### Target band gap in crystals that contain oxygen

Goal: find one of 13 crystals that contain oxygen with a band gap of 4.001 eV, within 0.200 eV. Candidates are calculated one by one with r2SCAN in the unnamed plane-wave code. For each candidate, the mean nearest-neighbour distance is known from earlier calculations. The table shows these values.

```
candidate      structure  mean nearest-neighbour distance (Å)
Ba2In2O5            Ima2                                2.215
Sr2WMoO6           Fm-3m                                2.134
Al2SnO4             Ama2                                1.804
La2YAlO6          P4/mmm                                2.112
ZrSiO4          I4_1/amd                                1.709
NaMg2Ta3O10       P4/mmm                                2.035
SnPb3O6              R-3                                2.178
Cs2PbO3             Cmcm                                2.403
HfSiO4             P-3m1                                1.736
ScGa3O6               R3                                1.940
Cu2GeSnO6             R3                                1.948
ZnO          zinc blende                                1.971
BaSrHfTiO6        P4/nmm                                2.157
```

For crystals that contain oxygen, earlier results link the two properties. Those with a larger mean nearest-neighbour distance mostly have a smaller band gap. The next candidate is chosen on this basis.

We start with Ba2In2O5. It gives 1.404 eV. Too low. We pick a candidate with a smaller mean nearest-neighbour distance, ScGa3O6 (1.940 Å). The result is 4.126 eV. This crystal is the match. The search took two runs.